The effective hole mass of single layers and a search for a target value

Which of 9 single layers has an effective hole mass of 0.17 mₑ, within 0.02 mₑ? We calculate the effective hole mass with PBE in CP2K, one candidate at a time. The crystal structures were relaxed beforehand with a different method, PBE+D3(BJ).

The table below lists the minimum direct gap for every candidate, taken from earlier calculations.

```
candidate,minimum direct gap (eV)
ZrHf2S6,1.284
WMoTe4,1.170
W2SeS3,1.858
ZrHf3Se4S4,0.738
Ta2BiPS4O4,2.544
W2Se3S,1.702
WMoO4,1.764
ZrHf3Se7S,0.532
HfSn2Se6,0.900
```

Earlier results for single layers link the two properties: a larger minimum direct gap mostly comes with a larger effective hole mass. This holds for single layers, and we use it to guide the choice.

We begin with ZrHf3Se4S4 and get 0.21 mₑ. That is too high. So next we pick a crystal with a smaller minimum direct gap: ZrHf3Se7S, at 0.532 eV. It gives 0.18 mₑ. This is the crystal we were looking for.